Tuning the mean nearest-neighbour distance of ZrNb3Al2C2 (P3m1) by varying the pressure

At which pressure does the mean nearest-neighbour distance of ZrNb3Al2C2 (P3m1) come to 2.353 Å, within 0.002 Å? We answered this with r2SCAN calculations in VASP. Only 0, 1.5, 3 and 6 GPa are available as settings for the runs.

The run at 1.5 GPa gives 2.365 Å. It is known that pressure usually brings the atoms closer together. The result so far was too high, so the next setting was 6 GPa. This gave 2.349 Å. The results at 1.5 GPa and 6 GPa bracket the target. A run at 3 GPa, between them, gives 2.360 Å. The target of 2.353 Å lies between the results for 3 GPa and 6 GPa. These settings are neighbours. Neither result is within the tolerance, so the search ends without a match. The closest result, 2.349 Å, came from 6 GPa. Interpolating linearly between the two gives about 4.9 GPa.